To find which of 13 crystals of three elements has a minimum direct gap of 1.382 eV within 0.200 eV, calculations with LAK in VASP were carried out candidate by candidate. The structures used had been relaxed beforehand with PBE.

The candidates are listed below together with their known mean atomic mass.

```
candidate	structure	mean atomic mass (u)
TaNbO5	Pmc2_1	50.55
InB3O6	C2	24.32
ZrGeO4	P4/nbm	37.98
MgGeN2	Pna2_1	31.24
Cd4HgS5	I-4m2	81.05
K4ZnP2	R-3m	40.53
MgSnN2	P3m1	42.76
ZrHfO4	R-3m	55.62
Al3InO6	R3	29.18
Ca2PbF6	P-3m1	44.59
Li4AgCl5	I4/mmm	31.29
LiHF2	R-3m	11.49
KAgBr2	P-3m1	76.69
```

In the search, use was made of the tendency, seen in earlier results for crystals of three elements, of a higher mean atomic mass to go mostly with a smaller minimum direct gap.

The calculation for TaNbO5, taken first, gave 3.222 eV.

Too high a result led to the choice of a crystal with a higher mean atomic mass, namely KAgBr2 (76.69 u), which yielded 3.041 eV.

As the value exceeded the target, Cd4HgS5, whose mean atomic mass is higher at 81.05 u, was calculated next and gave 1.331 eV.

This crystal was therefore identified as the one sought, after three runs.